The target is a minimum direct gap of 1.399 eV for SiGe (zinc blende), with a tolerance of 0.008 eV. We vary the biaxial strain in the (001) plane and compute each setting with PBE in CP2K. The setup permits runs at -1.5, -1, -0.5 and 0 %. No intermediate or further settings enter the calculation.

The first run, at -0.5 %, gives 1.342 eV. Too low. A single run gives no direction, so we add a run at -1 %, which yields 1.384 eV.

We keep the direction and extend it to -1.5 %. The result is 1.424 eV. Neither -1.5 % nor -1 % gives a result within the tolerance, although the target of 1.399 eV lies between them and no setting exists in between. The closer of the two is -1 % with 1.384 eV. Drawing a straight line between both results, we estimate -1.19 %.

The following table records each run in the sequence in which it takes place.

```
strain (%)  minimum direct gap (eV)
-0.5                          1.342
-1                            1.384
-1.5                          1.424
```